We look for a mean nearest-neighbour distance of 2.601 Å, within 0.020 Å, among 9 crystals of space group P3m1. Each candidate gets its own PET-OMat-S calculation in UPET 0.3.1. The mean atomic mass is known for every candidate. It is given below:

| candidate | mean atomic mass (u) |
|---|---|
| ZnPb2Te2Se | 135.7 |
| Al2In4Sb3P3 | 81.0 |
| HfVWC3 | 74.9 |
| LaInS3 | 70.0 |
| Ni2NCl | 41.7 |
| ZnHgS2 | 82.5 |
| InCoNi | 77.5 |
| ScIn4BAs5N | 75.3 |
| CuAg | 85.7 |

We rely on a trend seen in crystals of space group P3m1. There, the mean nearest-neighbour distance is mostly larger when the mean atomic mass is higher. The trend applies only to crystals of space group P3m1.

ZnPb2Te2Se is calculated first and gives 2.911 Å. The result is above the target, so we pick a crystal with a lower mean atomic mass. This is CuAg, with 85.7 u. It yields 2.626 Å. By a linear estimate, the target corresponds to a mean atomic mass of about 81.3 u. Among those left, Al2In4Sb3P3 (81.0 u) is closest. The calculation gives 2.601 Å. This is within the tolerance. The search is complete.